### Search over biaxial strain in the (10-10) plane for a given volume per atom of Ga5SbAs2P2 (R3m)

The aim of this series of runs is to find the biaxial strain in the (10-10) plane at which the volume per atom of Ga5SbAs2P2 (R3m) reaches 23.60 Å³, within 0.03 Å³. Each run is a GFN1-xTB calculation in tblite. Calculations in this data set can be run only at -2.4, -1.6, -0.8 and 0 %, and no intermediate settings are available.

The initial run is made at 0 % and gives 24.29 Å³. The value so far was too high, and since stretching a crystal usually gives it more volume, the search moved to −0.8 %, which gave 24.06 Å³. According to a linear estimate based on the last two runs, the target is reached at about −2.40 %. The nearest available setting is −2.4 %, where the result is 23.59 Å³. This is within the tolerance of the target, so the search ended here after three runs.